For Ta2NbN3 (P-6), we search for the share of Ta replaced by Bi that gives a lattice parameter c of 2.9350 Å within 0.0100 Å, using MACE-MPA-0 in MACE. For this question, the data set offers runs at 0, 8.33, 16.67 and 25 % and nowhere else.

The search begins at 25 %, which gives 2.9015 Å.

The search opens at the extreme setting, and the result falls short of the target. Settings on one side are all that is left, and the next run, at 8.33 %, yields 2.9691 Å.

From a linear estimate through the last two points, the target lies near 16.7 %. We take 16.67 %, the nearest setting, and get 2.9551 Å.

The search ends without a match. The target of 2.9350 Å lies between the results for the neighbouring settings 16.67 % and 25 %, yet both miss the tolerance. Of the two, 16.67 % comes closest with 2.9551 Å. Linear interpolation puts the target at roughly 19.8 %.